# Selecting from crystals that contain aluminium by effective electron mass

We look for a crystal among 12 crystals that contain aluminium with an effective electron mass of 0.406 mₑ, to within 0.070 mₑ. Each candidate is calculated separately, using PBE in the unnamed code.

For each candidate, the minimum direct gap is already available from earlier calculations. The values are as follows.

```
candidate          minimum direct gap (eV)
Al5GaN6 (P31m)                       3.606
Y2ScAlO6 (R3)                        4.482
YAl6GaO12 (P1)                       3.941
Zn2Al3GaO8 (Cm)                      2.223
AlIn3As2P2 (Amm2)                    0.398
LaScAlBiO6 (R3)                      2.831
Al3As2P (P3m1)                       2.029
ScAl2GaO6 (R3)                       4.552
Al2Ga3InN6 (P3m1)                    1.034
AlIn2N3 (C2/m)                       1.007
AlGa4As5 (I-4m2)                     0.451
YAlP2 (P3m1)                         1.650
```

Among crystals that contain aluminium, a larger minimum direct gap has mostly gone with a larger effective electron mass in earlier results, and the search uses this to choose the next candidate.

Our first calculation, for Al3As2P, gives an effective electron mass of 0.332 mₑ.

Since the value is too low, we pick Zn2Al3GaO8, whose minimum direct gap is larger at 2.223 eV. The calculation gives 0.297 mₑ.

With Zn2Al3GaO8, the value moved away from the target instead of toward it. The minimum direct gap alone does not decide the outcome, and we continue. Since the value is too low, we pick Al5GaN6, whose minimum direct gap is larger at 3.606 eV. The calculation gives 0.284 mₑ.

The result for Al5GaN6 does not follow the rule of thumb and moves away from the target. We keep in mind that the minimum direct gap is not the only factor and go on. Since the value is too low, we pick YAl6GaO12, whose minimum direct gap is larger at 3.941 eV. The calculation gives 0.368 mₑ.

This is the crystal the search was looking for.